Aim: find the share of W replaced by Zr at which WMo (Pmmm) has a lattice parameter c of 8.976 Å, within 0.005 Å. Calculations with EAM in LAMMPS 22 Jul 2025. Settings that can be run are limited to 0, 6.25, 12.5 and 25 %.

Initial setting 25 %. Result: 9.053 Å. The starting setting was the end of the available range, and its value was too high. The search can move in one direction only. Next: 12.5 %, giving 8.998 Å. Straight-line estimate: 7.5 %. Next run at the nearest available setting, 6.25 %. Result 8.976 Å. That meets the target 8.976 Å within tolerance. Search stopped after three runs.